**Band gap of crystals that contain germanium: screening for a target value**

Which of 12 crystals that contain germanium has a band gap of 5.5 eV, within 0.2 eV? The band gap is calculated with HSE06 in the unnamed code, one candidate at a time. The crystal structures had been relaxed beforehand with PBE. Already available for all candidates is the mean atomic mass:

```
candidate    structure  mean atomic mass (u)
SiGe3Sn4O16       Imm2                    41
GeO2            rutile                    35
Ge5SnN8             Pm                    42
GeSnC6           P-42m                    33
Mg2HgGeO4          R3m                    48
Mg3CdGe4O8          Pm                    38
MgGeO3             R-3                    29
MoGeH2O6           R-3                    27
Si3GeO8           Pmm2                    24
Zn4SiGeO8          I-4                    35
SiGe3              R3m                    61
HfGe3O8           Immm                    44
```

In earlier results for crystals that contain germanium, the band gap is mostly smaller where the mean atomic mass is higher. This was taken as a guide for the search among crystals that contain germanium. First run, Mg2HgGeO4: band gap 0.0 eV. Since the result is too low, Si3GeO8 follows, its mean atomic mass being lower at 24 u. It gives 5.6 eV. The result for Si3GeO8, 5.6 eV, is within tolerance. Two runs were needed.